For MgGe2PbN4 (Cm), which pressure brings the lattice parameter c to 5.2283 Å, within 0.0060 Å? We calculate it with PBE, using VASP. Only 0, 2.5, 5, 7.5 and 10 GPa are possible settings for a run here.

Starting from 5 GPa, we obtain 5.1912 Å.

The current value is too low, and pressure usually shortens the lattice parameters. So the next run uses 2.5 GPa. The result is 5.2242 Å. That lands within the tolerance around the target 5.2283 Å, and we stop.